In this part I wanted to find out at which biaxial strain in the (001) plane the band gap of Ba2ZnSb2 (Ibam) reaches 0.500 eV, within 0.006 eV. To answer this I ran calculations with PBE in SIESTA 5.4.2. The settings available to me were -1, -0.5, 0, +0.5 and +1 %, and no others.

At 0 %, where I began, the value came out as 0.476 eV.
The value was below the target, but with only one run I did not know in which direction to change the setting. I therefore tried +1 % next and got 0.533 eV.
A straight line through the last two runs reaches the target at about +0.42 %. The nearest setting I could use was +0.5 %, and it gave 0.504 eV.
Since this lies within the tolerance, I took it as the final result and stopped.